Search for the biaxial strain in the (001) plane at which NiAs2 (Pnnm) reaches a target volume per atom

For NiAs2 (Pnnm), the biaxial strain in the (001) plane is varied until the volume per atom is 16.12 Å³ within 0.02 Å³. All runs use PBEsol in VASP. The available settings are limited to 0, +0.8, +1.6 and +2.4 %.

A first run at 0 % yields 15.99 Å³.

The value so far is too low. Since stretching a crystal usually gives it more volume, the next run uses +1.6 %, which gives 16.24 Å³.

A straight line through the last two runs reaches the target at about +0.83 %. The nearest available setting, +0.8 %, gives 16.11 Å³.

The result is within the tolerance, and the search stops.